## Biaxial strain in the (110) plane and the volume per atom of Ti2Al3RhRu4 (P4mm)

The search described here concerns the biaxial strain in the (110) plane at which the volume per atom of Ti2Al3RhRu4 (P4mm) attains 13.211 Å³, allowing a deviation of 0.020 Å³. It relies on calculations with PBEsol, run in VASP. Results can be obtained at -2.25, -1.5, -0.75 and 0 %, and at no other settings.

At 0 %, the first run produces a value of 13.585 Å³. The result so far is too high. The relation that stretching a crystal usually gives it more volume determines the side on which the search continues, and the calculation at -0.75 % yields 13.455 Å³.

Drawing a straight line through the two most recent runs gives an estimate of about -2.16 %. Of the available settings, -2.25 % lies nearest, and the run there gives 13.198 Å³. This agrees with the target within the tolerance, so no further calculation is required.